Calculations with EAM in LAMMPS were made, one candidate at a time, to find which of 13 crystals that contain palladium had a Debye temperature of 401 K within 4 K. For each candidate the mean nearest-neighbour distance was known from earlier calculations, as listed in the following table.

\begin{tabular}{lr}
\hline
candidate & mean nearest-neighbour distance (Å) \\
\hline
FeNiPd2 (P4/mmm) & 2.64 \\
NiPd (P3m1) & 2.59 \\
Ni3Pd (Imm2) & 2.55 \\
CoCuPdPt (Pmmm) & 2.60 \\
Fe2PdPt (C2/m) & 2.61 \\
CoPd3 (Cu3Au type) & 2.70 \\
Fe8Co7Pd (P4/mmm) & 2.46 \\
Fe2Co6Ni6PdPt (I-42m) & 2.51 \\
Fe7PdPt8 (Cmmm) & 2.60 \\
Pd2Pt3 (C2/m) & 2.74 \\
AuPd3 (Cu3Au type) & 2.78 \\
FeCoNiPd (P2/m) & 2.58 \\
Ni2PdPt (P4mm) & 2.53 \\
\hline
\end{tabular}

The choice was guided by earlier results for crystals that contain palladium, in which a larger mean nearest-neighbour distance mostly went with a lower Debye temperature.

1. CoPd3 came first and gave a Debye temperature of 328 K.
2. Being too low, the result pointed to a smaller mean nearest-neighbour distance. Ni3Pd (2.55 Å) was calculated next and gave 349 K.
3. This was too low, so a crystal with a smaller mean nearest-neighbour distance came next: Fe8Co7Pd, whose mean nearest-neighbour distance was 2.46 Å. It gave 401 K.

The crystal sought had been found, after three runs.